# Candidates for a target transverse speed of sound among crystals that contain titanium

This memo records a search among 10 crystals that contain titanium for a transverse speed of sound of 3.533 km/s within 0.100 km/s, calculating one candidate at a time with PET-OMat-S in UPET 0.3.1.

The table below gives the mean atomic mass of every candidate, which is known beforehand.

| candidate | structure | mean atomic mass (u) |
|---|---|---|
| TiVSi4 | P2/c | 35 |
| Ti3Ge | Pm-3n | 54 |
| TiIrWMo | F-43m | 130 |
| TiVN2 | P-3m1 | 32 |
| ZrHf2Ti2N5 | Imm2 | 61 |
| HfTi2AlN | Cmcm | 63 |
| Hf2TiNb2C2N3 | Imm2 | 66 |
| TiAlCoIr | P4mm | 82 |
| ZrTiCo4Si4 | C2/m | 49 |
| TiAl5Co | P4/mmm | 35 |

Among crystals that contain titanium, mean atomic mass and transverse speed of sound mostly move in opposite directions in earlier results: a higher mean atomic mass goes with a lower transverse speed of sound. The search uses this.

TiVN2 is calculated first. Its transverse speed of sound is 5.193 km/s. The last value is too high. Moving to a higher mean atomic mass, the next candidate is TiAlCoIr, with 82 u. It gives 2.770 km/s. From a straight line through the two latest results, the target corresponds to a mean atomic mass of about 66 u. The next candidate is Hf2TiNb2C2N3, at 66 u, with a result of 3.874 km/s. Search closed without a match. The results so far and the search rule place the wanted crystal at a mean atomic mass between 66 u and 82 u. None of the untried candidates falls in that interval. Closest result: Hf2TiNb2C2N3, at 3.874 km/s.